**The lattice parameter c of Si2Ge (C2/m) as a function of the share of Ge replaced by Sn**

This section asks which share of Ge replaced by Sn gives Si2Ge (C2/m) a lattice parameter c of 7.0497 Å, within 0.0200 Å. Each run is a PBEsol calculation in the unnamed plane-wave code. Runs are only possible at the following settings: 0, 25, 50, 75 and 100 %.

We start at 25 %, which gives 6.8215 Å. The value is below the target. One run alone cannot tell us the direction, so we try 0 % next and obtain 6.7383 Å. From a linear estimate based on the last two runs, the target lies at about 94 %. Running at 100 %, the nearest available setting, yields 7.0504 Å. The result falls within the tolerance, which completes the search in three runs.